# Screening films with (10-10) faces by ionisation energy

Which of these 13 films with (10-10) faces has an ionisation energy of 5.355 eV, within 0.100 eV? We find out by calculating one candidate after another with PBEsol in SIESTA.

Here is the band gap of each candidate, known from earlier calculations:

| candidate | crystal structure | film | band gap (eV) |
|---|---|---|---|
| MgO(10-10) | wurtzite | 5.7 Å | 3.0 |
| ZnTe(10-10) | – | 11 Å, Te at the surface | 1.9 |
| K2Sn2SbAs(10-10) | – | 7 Å, Sb at the surface | 0.3 |
| KSnAs(10-10) | – | 7 Å, As at the surface | 0.4 |
| ZnS(10-10) | wurtzite | 6.6 Å | 2.8 |
| Li3N(10-10) | P6/mmm | 12.5 Å | 1.0 |
| ScIn3N4(10-10) | – | 12 Å, Sc at the surface | 0.9 |
| MgCd2O3(10-10) | P-3m1 | 5.6 Å | 0.7 |
| LaCl3(10-10) | P6_3/m | 13.2 Å | 3.8 |
| Sr2MgH5Cl(10-10) | – | 9 Å, Cl at the surface | 2.1 |
| Sn(10-10) | P6_3/mmc | 4.0 Å, H-capped | 1.4 |
| Pb6SeS5(10-10) | P-3m1 | 7.3 Å | 0.9 |
| GaInO3(10-10) | P6_3/mmc | 5.7 Å | 1.2 |

Among films with (10-10) faces, a larger band gap has mostly gone with a higher ionisation energy in earlier results, so the search uses that.

K2Sn2SbAs(10-10) first. Its ionisation energy is 3.020 eV. The result is below the target, so we move to a larger band gap. ZnTe(10-10) has 1.9 eV and gives 5.204 eV. Linear estimate from the last two results: a band gap of about 2.0 eV. The closest remaining candidate is Sr2MgH5Cl(10-10) (2.1 eV). Result: 3.830 eV. The rule of thumb fails for Sr2MgH5Cl(10-10): its result moves away from the target. The band gap is not the whole story, and we keep going. Since that is too low, we pick a crystal with a larger band gap, namely MgO(10-10) at 3.0 eV. It gives 5.384 eV. That fits, so the search stops with this crystal after four runs.